**Identification of a crystal of prescribed band gap among crystals that contain oxygen**

For 9 crystals that contain oxygen, the band gap is computed one by one with revPBE+D3(BJ) using CP2K 2026.2, until a value of 0.9 eV within 0.1 eV is found. All crystal structures had first been relaxed with PBE before the values were calculated. The following table gives the mean atomic mass, already known, for every candidate.

| candidate | structure | mean atomic mass (u) |
|---|---|---|
| CuO | P4_2/mmc | 39.77 |
| Rb2PbO3 | Cmc2_1 | 71.02 |
| SnSiO4 | I4_1/amd | 35.13 |
| SrMgTeO | Cmcm | 63.88 |
| LiGaSn2O6 | R3 | 41.01 |
| CaMgO2 | P4/mmm | 24.10 |
| GaInSn2O6 | R3 | 51.80 |
| AlAsO4 | P3_121 | 27.65 |
| Sr2SnPbO6 | P4/mmm | 59.71 |

For crystals that contain oxygen, a smaller band gap has mostly been found together with a higher mean atomic mass in earlier results, and candidates are chosen on this basis.

For Sr2SnPbO6, the first candidate, a band gap of 0.0 eV is calculated. The value falls short of the target. Next, GaInSn2O6 is chosen for its lower mean atomic mass (51.80 u), and 0.9 eV is obtained. The crystal looked for is thus identified, its result matching the target of 0.9 eV.